Target: a mean nearest-neighbour distance of 1.9293 Å for GaAlN2 (P3m1), within 0.0020 Å. The setting varied is biaxial strain in the (0001) plane, and each run uses PET-OMat-S in UPET. Calculations are restricted to -2.4, -1.2, 0, +1.2 and +2.4 %, with no values in between.

The first run, at 0 %, gives 1.9206 Å.

Because stretching a crystal usually moves its atoms apart, a value that is too low points towards +1.2 %. That setting yields 1.9300 Å.

The result is close enough to the target, and no further runs are needed.

Interpolation between the runs puts exactly 1.9293 Å at about +1.11 %.